Finding the biaxial strain in its plane at which GeSnS3 (single layer) reaches the wanted electron affinity

Goal: the biaxial strain in its plane at which the electron affinity of GeSnS3 (single layer) reaches 3.65 eV, within 0.01 eV. Calculations with r2SCAN in GPAW answer this. Only the settings 0, +1, +2 and +3 % are available for runs.

At 0 %, the first run gives 3.60 eV.

Result of the first run: too low, at the end of the range of settings. The search therefore continues on the one remaining side, with +1 %, which gives 3.66 eV.

The result meets the target of 3.65 eV within tolerance, and the search is complete.